This entry tracks a search over pressure for WPb3O6 (Fm-3m). The target is a volume per atom of 14.94 Å³ within 0.04 Å³, and each run uses PET-OMAD-S in UPET. Of all possible settings, only 0, 1.5, 3 and 6 GPa can be used in a run.

Run 1, at 0 GPa, comes out at 15.65 Å³. With the value too high and the fact that pressure lowers the volume per atom, 3 GPa is the next setting to run. It yields 15.28 Å³. A straight line through the last two runs reaches the target near 5.8 GPa. The nearest available setting is 6 GPa, which gives 14.95 Å³. Close enough to 14.94 Å³. Done after three runs.